Target mean nearest-neighbour distance in crystals that contain vanadium: a candidate search

For 9 crystals that contain vanadium, the aim is to find one with a mean nearest-neighbour distance of 2.6799 Å (tolerance 0.0300 Å). The mean nearest-neighbour distance was obtained one candidate at a time, using LAK in VASP. For each candidate, the mean atomic mass is already available:

| candidate | structure | mean atomic mass (u) |
|---|---|---|
| Ta2VN3 | R32 | 75.81 |
| TaVO4 | I-4m2 | 49.31 |
| VN | zinc blende | 32.47 |
| TiVC2 | R-3m | 30.71 |
| TiVSi2 | Cmmm | 38.74 |
| VWSi4 | C2/m | 57.85 |
| VMo3 | Immm | 84.70 |
| VMo2N3 | R32 | 47.48 |
| VWN2 | Pmm2 | 65.70 |

Among crystals that contain vanadium, mean atomic mass and mean nearest-neighbour distance mostly rise together according to earlier results. This trend was used to pick the next candidate.

TaVO4 was calculated first and gives 1.9932 Å.

The value is too low. A candidate with a higher mean atomic mass, VMo3 at 84.70 u, was calculated next and yields 2.7282 Å.

To bring the result down, VWN2 was tried, having a lower mean atomic mass of 65.70 u. It gives 2.1321 Å.

To bring the result up, Ta2VN3 was tried, having a higher mean atomic mass of 75.81 u. It gives 2.1862 Å.

No crystal meeting the criterion was identified in four runs. The required mean atomic mass is estimated to lie between 75.81 u and 84.70 u, judging from the results obtained and the rule followed in the search. None of the candidates not yet computed has a value in that range. The best result was recorded for VMo3: 2.7282 Å.